### Choosing the biaxial strain in the (0001) plane for a set minimum direct gap in NaNbN2 (R-3m)

Wanted is the biaxial strain in the (0001) plane at which the minimum direct gap of NaNbN2 (R-3m) comes to 1.38 eV, give or take 0.01 eV. The answer comes from calculations with SCAN in VASP 6.6.1. The available settings are limited to 0, +1, +2 and +3 %.

At 0 %, the first calculation gives 1.42 eV. The first run used an end setting. Its result is too high. So the remaining candidates all lie on one side. The run at +2 % comes next. It yields 1.35 eV. A linear estimate from the last two runs puts the target at about +1.1 %. The closest setting on offer is +1 %. It gives 1.38 eV. This matches the target of 1.38 eV within the tolerance. The search stops here.